Among 9 crystals of space group Pm-3m that contain nitrogen, which one has a bulk modulus of 269 GPa, within 6 GPa? We calculate the bulk modulus one candidate at a time with GFN1-xTB in tblite. To start with, this is the mean nearest-neighbour distance of each candidate from earlier calculations:

```
candidate,mean nearest-neighbour distance (Å)
ScGa3N4,2.1381
Ti4C3N,2.1301
B4PN3,1.9147
Ti4CN3,2.1085
V4CN3,2.0353
TiIn3N4,2.2905
V4C3N,2.0529
TiGa3N4,2.1515
B4P3N,2.1143
```

We lean on earlier results for crystals of space group Pm-3m that contain nitrogen here, which show that those with a larger mean nearest-neighbour distance mostly have a lower bulk modulus.

Our first pick is Ti4CN3. It comes out at 246 GPa. We're below the target, so we pick V4C3N, whose mean nearest-neighbour distance of 2.0529 Å is smaller. That gives 208 GPa. That went the wrong way: V4C3N takes us further from the target, which shows the mean nearest-neighbour distance alone doesn't decide it. We keep going. Since that is too low, B4PN3, with a smaller mean nearest-neighbour distance of 1.9147 Å, is next. Result: 274 GPa. This is the one we wanted, and the search ends after three runs.